The question is which biaxial strain in the (110) plane gives Ba2NbFeO6 (P4/mmm) a volume per atom of 12.97 Å³, within 0.03 Å³. It was answered by calculations with PBEsol in GPAW. Calculations are available only at the following settings: -1.6, -0.8, 0, +0.8 and +1.6 %.

At 0 %, the starting point, the result is 13.13 Å³. The value so far is too high. Since stretching a crystal usually gives it more volume, the next setting to try is -0.8 %, which gives 12.98 Å³. This is within the tolerance of the target, so the search stops here after two runs.